Search over strain along [001] under uniaxial stress for a set volume per atom in ScIn2N3 (Cmc2_1)

At what strain along [001] under uniaxial stress does the volume per atom of ScIn2N3 (Cmc2_1) reach 15.399 Å³, within 0.006 Å³? Calculations with PBE in GPAW answer this. No setting other than -1, -0.5, 0, +0.5 and +1 % is open for a run.

Starting at 0 % gives a value of 15.453 Å³. The value so far is too high. It is known that stretching a crystal usually gives it more volume. The next setting is therefore −1 %. It gives 15.395 Å³. The result meets the target within the tolerance. No further runs are needed. Interpolating between runs gives about −0.931 % for exactly 15.399 Å³.